## Searching over the pressure for a wanted mean nearest-neighbour distance of CoPd3Si3Ge (Pm)

This search concerns CoPd3Si3Ge (Pm). We want its mean nearest-neighbour distance to come to 2.376 Å, within 0.001 Å, by choosing the pressure. Each setting is calculated with optB86b-vdW in VASP. Settings in between cannot be run. The allowed settings are 0, 2, 4 and 8 GPa.

A first run at 2 GPa gives 2.382 Å. The result so far is too high. We know that pressure usually brings the atoms closer together. So the next run uses 8 GPa. It gives 2.362 Å. By a straight line through the last two points, the target lies at about 3.8 GPa. We run at 4 GPa, the nearest setting. This gives 2.375 Å. This result matches 2.376 Å within the tolerance. So the search is complete.